Locating the strain along [001] under uniaxial stress at which TiWO4 (Cmmm) attains a target transverse strain

This search seeks the strain along [001] under uniaxial stress for which TiWO4 (Cmmm) has a transverse strain of -0.13 %, with a tolerance of 0.03 %. Each run is a PBEsol calculation performed in VASP. Calculations are available only at the following settings: -1, -0.5, +0.5 and +1 %.

At -1 %, the initial calculation yields 0.31 %.

So far the value is too high. It is known that a crystal that is stretched in one direction usually shrinks across it. The search therefore moves to +0.5 %, and the result is -0.15 %.

This agrees with the target of -0.13 % within the tolerance, and the search ends after two runs.

Interpolated between the runs, the setting that gives exactly -0.13 % lies near +0.435 %.